The question was at which biaxial strain in the (001) plane Zr2TiSiO8 (I-4m2) would have a mean nearest-neighbour distance of 1.7839 Å, to within 0.0010 Å. Calculations with PBE in VASP were used to answer it. We were able to run the calculations at -2, -1, 0, +1 and +2 % and at no other settings.

The first run, at 0 %, gave 1.7967 Å. At this point the value was too high. From physics, stretching a crystal usually moves its atoms apart. Following this, -1 % was run next and gave 1.7903 Å.

A straight line through the last two runs reached the target at about -2.0 %. The nearest available setting was -2 %, which gave 1.7840 Å. With 1.7840 Å at -2 %, the target was met after three runs.